The goal is a transverse strain of -0.32 % for Ca2ZnN2 (I4/mmm), within 0.04 %. We look for the strain along [110] under uniaxial stress that gives it. The runs use PET-MAD-S 1.6 in UPET. Nothing between the listed points is computed. The available settings are -2.4, -1.2, +1.2 and +2.4 %.

First try: +1.2 %. That gives -0.20 %. Right now we are too high. From physics, a crystal that is stretched in one direction usually shrinks across it. So the next run should use +2.4 %. That run gives -0.40 %. The target -0.32 % lies between the results for +1.2 % and +2.4 %. These two are neighbours among the settings. Neither result is within the tolerance. The closest is +2.4 %, with -0.40 %. A straight line between the two results reaches the target at about +1.9 %.